Which of 11 crystals that contain arsenic has an effective electron mass of 0.239 mₑ, within 0.030 mₑ? To answer this, we run r2SCAN calculations in the unnamed plane-wave code, one candidate at a time. From earlier calculations, I already know the band gap of every candidate:

| candidate | structure | band gap (eV) |
|---|---|---|
| AlGa2InSbAs3 | Cm | 0.720 |
| AlGaInAs3 | Cc | 1.124 |
| BaBiAsO6 | P312 | 2.214 |
| Al6SbAs3P2 | P3m1 | 0.818 |
| Sc2AsPO8 | I-4m2 | 5.037 |
| Al4As3P | Amm2 | 1.663 |
| Al2SbAs | Pmm2 | 1.306 |
| CsAsF6 | R-3 | 6.779 |
| Al3GaInAs5 | R3m | 0.944 |
| Al7As6P | R3 | 1.817 |
| Ga4In4As7P | Pm | 0.433 |

Earlier results for crystals that contain arsenic show that those with a larger band gap mostly have a larger effective electron mass. I use this to guide the choice. For the first candidate, AlGaInAs3, we obtain 0.070 mₑ. The value falls short of the target. We therefore try BaBiAsO6, which has a larger band gap of 2.214 eV, and obtain 0.502 mₑ. A linear estimate from the last two results points to a band gap of about 1.550 eV. Al4As3P comes closest among those left, with 1.663 eV, and gives 0.305 mₑ. We fit a straight line to the last two results and obtain a band gap of about 1.478 eV for the target. The closest remaining candidate, Al2SbAs with 1.306 eV, gives 0.235 mₑ. The result falls within the tolerance, so this is the crystal the search is after.